The task is to find which of 14 crystals of space group Pnma has a minimum direct gap of 5.064 eV, within 0.200 eV. The minimum direct gap is calculated for one candidate at a time, with r2SCAN in the unnamed plane-wave code.

The table below shows the formation energy for each candidate. These values come from earlier calculations.

```
candidate,formation energy (eV/atom)
Ba2SiO4,-3.264
TlAgTe,-0.262
Ba2GeO4,-2.716
LaScSe3,-2.186
SnTeO5,-1.030
CsSnBr3,-1.470
Li2HIO,-1.614
LaLuS3,-2.474
La3NbO7,-3.580
LaLuSe3,-2.236
SrSnS3,-1.321
YTa3O9,-3.301
Ba2SnO4,-2.460
NaMgF3,-3.512
```

The candidates are crystals of space group Pnma. For such crystals of space group Pnma, earlier results link a higher formation energy with a smaller minimum direct gap in most cases. The choice relies on this link. The opening candidate is Ba2SiO4, with a result of 5.402 eV. Too high. The next pick is LaLuS3, whose formation energy is higher, at −2.474 eV/atom. The result is 2.627 eV. That is too low. The next candidate has a lower formation energy. It is Ba2GeO4, with a formation energy of −2.716 eV/atom. It gives 5.000 eV. It matches the target of 5.064 eV. The search stops after three runs.